## The biaxial strain in the (001) plane at which TaNbIr2 (P4/mmm) reaches a target in-plane stress

The question here is which biaxial strain in the (001) plane sets the in-plane stress of TaNbIr2 (P4/mmm) to 3.91 GPa, within 0.70 GPa, and we answer it with r2SCAN calculations in VASP. Only the settings -1.6, -0.8, +0.8 and +1.6 % are open to calculation.

At +1.6 %, the first run yields 7.25 GPa. The value so far is too high. Since more stretching needs more tensile stress, the next run moves to -0.8 %, which gives -3.65 GPa. From a linear estimate through the last two runs, the target lies at about +0.86 %. The closest setting we can use is +0.8 %, which gives 3.86 GPa. This lies within the tolerance of the target, so the search ends.

The table below lists every run described above in the order in which it was made.

| strain (%) | in-plane stress (GPa) |
|---|---|
| 1.6 | 7.25 |
| -0.8 | -3.65 |
| 0.8 | 3.86 |